### Searching crystals of two elements for a crystal with the volume per atom I need

The search covers 10 crystals of two elements, looking for a volume per atom of 16.7 Å³ within 0.6 Å³, and each candidate is calculated individually with PBE in VASP.

The mean atomic mass is already known for every candidate and is listed below.

| candidate | structure | mean atomic mass (u) |
|---|---|---|
| CsHf | CsCl type | 156 |
| GaW2 | P6/mmm | 146 |
| Na3F2 | R-3m | 21 |
| Ga3Se2 | P-3m1 | 73 |
| TaH4 | P4_2/mnm | 37 |
| As3Se | P-6m2 | 76 |
| SnSe | NiAs type | 99 |
| Ti2Al | antifluorite | 41 |
| AgCl | Imm2 | 72 |
| LiRu | P4/mmm | 54 |

In earlier results for crystals of two elements, those with a higher mean atomic mass have mostly had a larger volume per atom as well, and this guides the choice here.

1. For the first candidate, AgCl, the calculated volume per atom is 22.1 Å³.
2. The result is too high, so a crystal whose mean atomic mass is lower comes next. That is Ti2Al (41 u), which gives 19.7 Å³.
3. Being too high, this calls for a candidate with a mean atomic mass that is lower. Na3F2, at 21 u, gives 17.1 Å³.

That matches the target of 16.7 Å³, and the search ends after three runs.